The aim was to find, among 14 crystals that contain niobium, one whose formation energy is −0.443 eV/atom to within 0.100 eV/atom, calculating candidates one after another with PBEsol in VASP. The table below lists the mean nearest-neighbour distance of each candidate, as known from earlier calculations.

```
candidate    structure  mean nearest-neighbour distance (Å)
ZrNb2Si3O12         P1                               1.6925
HfNbAl6           C2/m                               2.7201
TaNbC             P3m1                               2.1785
TaNb5P6             R3                               2.4015
Nb3Mo5            C2/m                               2.7224
ZrHfNb2N4         P2/m                               2.2164
TiNbMoC2           R3m                               2.1174
Ca2NbO4         I4/mmm                               2.0521
Nb4NiSi         P4/mcc                               2.5504
Nb2VC3            Immm                               2.1507
Li2TaNbO6         C2/c                               1.9776
Nb7CrN8          P-3m1                               2.1718
Nb3WO8            Cmmm                               1.9981
YTaNbInO8           P2                               1.9625
```

For crystals that contain niobium, earlier results show a higher formation energy mostly where the mean nearest-neighbour distance is larger, so this trend guides the search.

The first candidate is Li2TaNbO6, whose formation energy comes out as −2.679 eV/atom. Since the result is too low, we chose Nb4NiSi, whose mean nearest-neighbour distance is larger at 2.5504 Å, and obtained −0.400 eV/atom. That is close enough to the target, −0.443 eV/atom, and the search ends with this crystal after two runs.